I want to find which of the 9 crystals of three elements reaches a Young's modulus of 285.31 GPa, within 9.00 GPa. To answer this I calculate one candidate at a time with PBEsol in VASP 6.6.1.

For each candidate, the mean nearest-neighbour distance is known from earlier calculations:

```
candidate,mean nearest-neighbour distance (Å)
Al2AsP (R3m),2.393
Ga3NiRu2 (P-3m1),2.528
CdPtPb (half-Heusler),2.819
MgZn2Te3 (I-4m2),2.662
Mg2NiO3 (Immm),2.082
Zr2CN (Pmmm),2.287
PbSnS2 (R-3m),2.894
K4I3F (Pm-3m),3.401
CaMgGe (half-Heusler),2.906
```

Earlier results for crystals of three elements show that those with a larger mean nearest-neighbour distance mostly have a lower Young's modulus. This relation guides the choice among the candidates.

For CaMgGe, the first candidate, I get 75.31 GPa. Since the result is below the target, I picked a crystal with a smaller mean nearest-neighbour distance: Al2AsP, at 2.393 Å. It gives 108.16 GPa. The value lies below the target, which points to a smaller mean nearest-neighbour distance. The next candidate is Mg2NiO3, with 2.082 Å, and it yields 281.35 GPa. That matches the target of 285.31 GPa, and the search ends after three runs.